**Which biaxial strain in the (001) plane gives Ti3NbO8 (C2/m) the desired strain normal to the plane**

We seek the biaxial strain in the (001) plane that brings the strain normal to the plane of Ti3NbO8 (C2/m) to -3.3 %. The tolerance is 0.3 %. Calculations use PBEsol in VASP 6.6.1. Calculations are available only at -2.4, -1.2, +1.2 and +2.4 %.

At -2.4 %, the result is 3.0 %.

The value so far is too high. Since a crystal that is stretched in a plane usually gets thinner across it, the next run uses -1.2 %. It gives 1.5 %.

A straight line through the last two runs reaches the target at about +2.6 %. The nearest available setting is +2.4 %. It gives -3.1 %.

This value is close enough to -3.3 %. The search is complete after three runs.